**Density as a selection criterion for crystals of space group Pmm2 that contain bismuth**

Among 11 crystals of space group Pmm2 that contain bismuth, one is sought whose density lies within 0.070 g/cm³ of 11.656 g/cm³. The density is obtained candidate by candidate from PET-MAD-S 1.6 calculations in UPET 0.3.1.

The candidates and their known mean atomic masses are listed here.

| candidate | mean atomic mass (u) |
|---|---|
| CsBiTeSe | 137.12 |
| AlGa3BiSb3 | 101.30 |
| AlGaIn2Bi2As2 | 111.77 |
| Mg3BiAs | 71.36 |
| AlInBiP | 95.44 |
| Al3GaBiSb3 | 90.62 |
| TaNb3Bi4 | 161.95 |
| AlGaBiSb | 106.86 |
| AlGaBiAs | 95.15 |
| Al2In2Bi3P | 117.69 |
| ScGeBiTe2S2 | 92.27 |

Within crystals of space group Pmm2 that contain bismuth, earlier work shows that a higher density is mostly found together with a higher mean atomic mass, and candidates are chosen accordingly.

The search begins with AlGa3BiSb3, which gives 5.645 g/cm³. With the result below the target, CsBiTeSe follows, having a mean atomic mass of 137.12 u, which is higher. Its result is 4.496 g/cm³. Against expectation, the result for CsBiTeSe is further off, and the mean atomic mass alone cannot be relied upon. With the result below the target, TaNb3Bi4 follows, having a mean atomic mass of 161.95 u, which is higher. Its result is 11.696 g/cm³. This crystal meets the target within the tolerance and is the one sought, found after three runs.